The minimum direct gap of 11 films that contain boron is calculated one by one with PBE in Quantum ESPRESSO until one comes to 1.120 eV within 0.100 eV. The following values of mean nearest-neighbour distance come from earlier calculations on the candidates.

| candidate | crystal structure | film | mean nearest-neighbour distance (Å) |
|---|---|---|---|
| B2PN(11-20) | R3m | 7.3 Å | 1.6357 |
| LiGeBO4(100) | I-4 | 9.1 Å | 1.5779 |
| Sr2MgB2O6(100) | C2/m | 8.0 Å | 1.6655 |
| Ca3BN3(110) | P4/mmm | 12.6 Å | 1.8955 |
| NbBO4(110) | I4_1/amd | 8.9 Å | 1.5755 |
| BN(110) | zinc blende | 5.1 Å | 1.4854 |
| InBP2(11-20) | R3m | 3.7 Å | 2.0506 |
| AlB3N4(11-20) | P3m1 | 6.8 Å | 1.5496 |
| BP(110) | zinc blende | 11.3 Å | 1.9382 |
| LiBC(11-20) | P6_3/mmc | 5.5 Å | 1.7067 |
| LiBC5(010) | Amm2 | 7.6 Å | 1.4983 |

Among films that contain boron, a larger mean nearest-neighbour distance has mostly gone with a smaller minimum direct gap in earlier results. The choice of the next candidate relies on this, within films that contain boron only.

Starting with AlB3N4(11-20), the calculated minimum direct gap is 2.271 eV.

This is too high, so a crystal with a larger mean nearest-neighbour distance is next: Sr2MgB2O6(100), with 1.6655 Å. It gives 3.171 eV.

With Sr2MgB2O6(100), the result moved the wrong way despite its mean nearest-neighbour distance. Other factors play a part, and the search goes on. The next candidate, InBP2(11-20), has a larger mean nearest-neighbour distance of 2.0506 Å and gives 1.185 eV.

The search stops here, since this crystal meets the target. Total: three runs.